# Search for the biaxial strain in the (001) plane that gives PtIrGe2 (Pmn2_1) a target mean nearest-neighbour distance

Sought: the biaxial strain in the (001) plane at which the mean nearest-neighbour distance of PtIrGe2 (Pmn2_1) reaches 2.4766 Å, within 0.0008 Å. This is answered by calculations with PBEsol in VASP. No settings other than -1.6, -0.8, 0, +0.8 and +1.6 % are available for runs.

A first run at 0 % gives 2.4694 Å. So far the result is too low. It is known that stretching a crystal usually moves its atoms apart. The next setting was therefore +0.8 %, which gave 2.4731 Å. The last two runs, joined by a straight line, point to about +1.56 %. At +1.6 %, the nearest available, 2.4771 Å is obtained. With this, the target of 2.4766 Å is matched within the tolerance. The search ends here.